The aim is to find, among 9 crystals that contain lithium, one with a volume per atom of 11.51 Å³ to within 0.30 Å³. I compute the volume per atom for one candidate at a time using r2SCAN in VASP 6.6.1.

I use the known mean atomic mass of the candidates, given below, to guide the search.

| candidate | mean atomic mass (u) |
|---|---|
| LiBiO3 (R3c) | 52.78 |
| Li6SbAs (P4/mmm) | 29.79 |
| LiSnP (P4/nmm) | 52.21 |
| LiF (zinc blende) | 12.97 |
| Li6PIO5 (F-43m) | 21.50 |
| LiYGe (P6_3mc) | 56.16 |
| LiAuH2S2 (Pm) | 45.01 |
| Li3MgCd4 (P-4m2) | 61.85 |
| LiAg2Sn (P4/mmm) | 85.35 |

Earlier results for crystals that contain lithium show that those with a higher mean atomic mass mostly have a larger volume per atom. I use this trend to guide the choice of the next candidate.

A first calculation for LiAg2Sn yields 18.14 Å³. Too high. A crystal with a lower mean atomic mass comes next, namely LiSnP at 52.21 u, which gives 22.15 Å³. With LiSnP, the value moved away from the target. Evidently the mean atomic mass is not the only factor at play. With the result above the target, I move to LiF, whose mean atomic mass of 12.97 u is lower. The calculation gives 9.81 Å³. From a linear estimate based on the last two results, I expect the target near a mean atomic mass of 18.38 u. The nearest remaining candidate is Li6PIO5, at 21.50 u, which yields 11.36 Å³. The calculation for Li6PIO5 gives 11.36 Å³ and thus meets the target. In total, I needed four runs.